# Screening crystals that contain fluorine by minimum direct gap

We search 12 crystals that contain fluorine for a minimum direct gap of 7.21 eV, within 0.20 eV, using HSE06@PBE calculations in GPAW 26.7.0, one candidate after another. Before these calculations, the structures had been relaxed with another method, PBE.

For every candidate, the mean atomic mass is already available:

```json
[
  {"candidate": "RbF", "structure": "CsCl type", "mean atomic mass (u)": 52},
  {"candidate": "SrClF", "structure": "P4/nmm", "mean atomic mass (u)": 47},
  {"candidate": "TlF", "structure": "rock salt", "mean atomic mass (u)": 112},
  {"candidate": "CaF2", "structure": "fluorite", "mean atomic mass (u)": 26},
  {"candidate": "RbZnF3", "structure": "cubic perovskite", "mean atomic mass (u)": 42},
  {"candidate": "NaMgF3", "structure": "cubic perovskite", "mean atomic mass (u)": 21},
  {"candidate": "InF3", "structure": "ReO3 type", "mean atomic mass (u)": 43},
  {"candidate": "RbBiF6", "structure": "R-3", "mean atomic mass (u)": 51},
  {"candidate": "Rb2ClF", "structure": "Pma2", "mean atomic mass (u)": 56},
  {"candidate": "KNaGeF6", "structure": "F-43m", "mean atomic mass (u)": 28},
  {"candidate": "SrCdF4", "structure": "P4/mmm", "mean atomic mass (u)": 46},
  {"candidate": "BaPtF6", "structure": "R-3", "mean atomic mass (u)": 56}
]
```

Among crystals that contain fluorine, earlier results show that a higher mean atomic mass mostly goes with a smaller minimum direct gap. We use this to choose the next candidate.

Starting with TlF, the result is 3.28 eV.

The result is too low, so the search moves to a lower mean atomic mass. For Rb2ClF, with 56 u, the value is 6.22 eV.

Next, a linear estimate from the last two results gives a mean atomic mass of about 37 u, so RbZnF3 (42 u) is calculated. It gives 7.06 eV.

Here the search ends, since this is the crystal we wanted.